Finding the strain along [0001] under uniaxial stress at which Cd2NF (R-3m) reaches a given volume per atom

The task is to determine at which strain along [0001] under uniaxial stress the volume per atom of Cd2NF (R-3m) comes to 14.42 Å³ within 0.01 Å³. Each run is a PBEsol calculation in VASP. The setting cannot be varied freely here, because results can be obtained at 0, +0.5, +1 and +1.5 % and at no other values.

Our first run is made at 0 %, and it gives 14.36 Å³. So far the value is too low. Since stretching a crystal usually gives it more volume, the next setting should lie on the side that corrects this, and we therefore try +1 %, which gives 14.42 Å³. That is close enough to 14.42 Å³ to meet the tolerance, and the search is therefore finished.